## Finding the pressure at which Sc2CdSnO6 (P-6m2) reaches a target volume per atom

This workflow looks for the pressure that brings the volume per atom of Sc2CdSnO6 (P-6m2) to 12.64 Å³, allowing a deviation of 0.04 Å³, and answers the question with r2SCAN calculations in the unnamed code. Runs are possible only at the following settings: 0, 3, 6 and 9 GPa.

The search begins at 0 GPa, where the calculation gives 13.19 Å³. It is known that pressure lowers the volume per atom. With the value so far too high, the workflow continues on the side this indicates and calculates 6 GPa, which yields 12.65 Å³. The value is close enough to the target, and the workflow ends the search at this point.